## Adjusting biaxial strain in the (001) plane to bring Mg3CuO4 (Pm-3m) to a target volume per atom

For Mg3CuO4 (Pm-3m) I look for the biaxial strain in the (001) plane that brings the volume per atom to 9.33 Å³, give or take 0.01 Å³, using r2SCAN in VASP 6.6.1. The settings available to me are -1, -0.5, 0, +0.5 and +1 %, and no others.

First run at 0 %: 9.21 Å³.

The last result is too low, and stretching a crystal usually gives it more volume. I therefore chose +1 % as the next setting. Result: 9.33 Å³.

Close enough to 9.33 Å³. I stop the search after two runs.